Which of 14 crystals of two elements has a volume per atom of 10.8 Å³, within 1.0 Å³? We calculated the volume per atom with PBE in VASP, one candidate at a time. The known mean atomic mass of every candidate is listed below.

```
candidate,structure,mean atomic mass (u)
Li2O,I4/mmm,9.96
TaN2,I4/mcm,69.65
Y4Os,Im-3m,109.17
BaTe,CsCl type,132.47
GaH6,Im-3m,10.82
ZrC7,P-43m,21.91
GaB,I4/mmm,40.27
W3Se,I4/mmm,157.62
GeN,C222_1,43.32
InP2,R-3m,58.92
B5As2,Fd-3m,29.13
AlTe2,P4/mmm,94.06
ZrS2,P6/mmm,51.78
YTl2,fluorite,165.89
```

Among crystals of two elements, a higher mean atomic mass mostly goes with a larger volume per atom, according to earlier results. This trend guided the search.

The first candidate is YTl2. Its volume per atom is 32.5 Å³. The value is too high. The next candidate, InP2, has a lower mean atomic mass of 58.92 u and gives 23.5 Å³. To lower the result, we chose Li2O, whose mean atomic mass is lower (9.96 u). This gives 8.2 Å³. A linear estimate places the target near a mean atomic mass of 18.28 u. The closest remaining candidate is ZrC7, with 21.91 u, which gives 8.2 Å³. To raise the result, we chose B5As2, whose mean atomic mass is higher (29.13 u). This gives 11.2 Å³. This is the crystal that was sought.